The aim was to find the share of As replaced by Sb for which the lattice parameter c of FePtAs (P-62m) equals 3.03 Å within 0.01 Å. All runs used PBE in VASP. Calculations are available only at the following settings: 0, 33.3, 66.7 and 100 %.

The first setting, 33.3 %, gives a value of 2.93 Å. This is too low, and since the direction of change is not yet known, a second run was made at 0 %. It gives 2.85 Å. Drawing a straight line through the two most recent runs gives an estimate of about 75 %. The nearest setting available is 66.7 %, which yields 2.99 Å. From a linear estimate based on the last two runs, the target should be reached near 86 %. The run at 100 %, the nearest available setting, gives 3.03 Å. This agrees with the target of 3.03 Å within the tolerance, and the search ends after four runs.